The density of PbS (rock salt) as a function of share of S replaced by Te

We look for the share of S replaced by Te that brings the density of PbS (rock salt) to 8.03 g/cm³, to within 0.03 g/cm³, calculating with PBEsol in VASP. The settings available for the runs were 0, 25, 50, 75 and 100 %, and no others.

Starting with 75 %, we get 8.12 g/cm³.

Since the value is too high and one run leaves the direction open, we add a run at 100 %, giving 8.31 g/cm³.

The step went in the wrong direction. We turn around and run at 25 %, which gives 7.82 g/cm³.

Drawing a straight line through the last two results, we expect the target at about 57 %. The nearest setting we can use is 50 %. It gives 7.96 g/cm³.

Between the neighbouring settings 50 % and 75 %, the result passes from one side of 8.03 g/cm³ to the other, yet neither value is within the tolerance. We therefore keep 50 %, which gives 7.96 g/cm³. A straight line through the two results suggests that the target would be met at about 61 %.

The table below lists all the runs described above, in the order in which they were made.

\begin{tabular}{lr}
\hline
share replaced (\%) & density (g/cm³) \\
\hline
75 & 8.12 \\
100 & 8.31 \\
25 & 7.82 \\
50 & 7.96 \\
\hline
\end{tabular}